The question here is which of 9 lutetium vacancies has a defect formation energy of 7.8 eV, within 0.5 eV. The defect formation energy is calculated for one candidate at a time with PBE in VASP. Earlier calculations give the outward shift of the neighbours of each candidate, as listed below.

| candidate | crystal structure | defect | mean outward shift of neighbours (Å) |
|---|---|---|---|
| Li2LuIn | Heusler | Lu vacancy, cell of 31 atoms | -0.4 |
| RbLuO2 | R-3m | Lu vacancy, cell of 27 atoms | 0.4 |
| LuF3 | P-3c1 | Lu vacancy, cell of 23 atoms | 0.2 |
| Lu2CdS4 | spinel | Lu vacancy, cell of 27 atoms | 0.3 |
| LuAu | CsCl type | Lu vacancy, cell of 31 atoms | 0.2 |
| Lu2Al3Fe | R-3m | Lu vacancy, cell of 23 atoms | 0.0 |
| RbLuSe2 | R-3m | Lu vacancy, cell of 27 atoms | 0.1 |
| LuAlO3 | Cm | Lu vacancy (7-fold site), cell of 29 atoms | 0.2 |
| LuS | rock salt | Lu vacancy, cell of 31 atoms | 0.0 |

Within lutetium vacancies, earlier results show that the defect formation energy is mostly higher where the outward shift of the neighbours is larger. This tendency guides the selection.

1. Starting with the Lu vacancy in Lu2Al3Fe, the calculation gives 2.2 eV.
2. Next comes the Lu vacancy in LuF3, chosen for its larger outward shift of the neighbours of 0.2 Å because the last result was too low, and it yields 2.4 eV.
3. To bring the value up, the next candidate is the Lu vacancy in RbLuO2, whose outward shift of the neighbours is larger at 0.4 Å. The result is 11.6 eV.
4. Drawing a straight line through the last two results places the target near an outward shift of the neighbours of 0.3 Å. The closest remaining candidate is the Lu vacancy in Lu2CdS4, with 0.3 Å, which yields 8.1 eV.

The tolerance is satisfied, which identifies this crystal as the one the search was looking for.